**Which of the crystals that contain strontium comes closest to the wanted density**

The question here is which of 13 crystals that contain strontium has a density of 7.654 g/cm³, within 0.200 g/cm³, where the density is calculated with MACE-MPA-0 in MACE 0.3.16 one candidate at a time.

Below, each candidate is shown with its mean atomic mass, known beforehand.

```
candidate,structure,mean atomic mass (u)
SrMn2P2,P-3m1,52
SrSn2PbO6,I4mm,63
SrPt3O4,Pm-3n,92
Sr2LaRuO6,R-3,51
Sr2SO5,C2/m,36
Sr2TaAlS6,C2/m,58
Sr2CuTeO6,Fm-3m,46
Sr2MgReS6,Fm-3m,58
SrZrTiPbO6,P4mm,53
SrHf2PbSe6,Amm2,113
Sr3Ca5,I4/mmm,58
BaSrHf2O6,Amm2,68
BaSrZr2O6,Pm,50
```

Since earlier results for crystals that contain strontium show that those with a higher mean atomic mass mostly have a higher density, we let the mean atomic mass guide which candidate comes next. For Sr2CuTeO6, the first candidate, the calculation yields 5.902 g/cm³. Because the result is too low, we choose SrSn2PbO6 next, whose mean atomic mass of 63 u is higher. Its value is 7.390 g/cm³. The linear estimate from the last two results is a mean atomic mass of about 66 u, so we take BaSrHf2O6, whose mean atomic mass of 68 u is nearest among those left. It gives 7.769 g/cm³. This is the crystal we were looking for, so the search ends here, after three runs.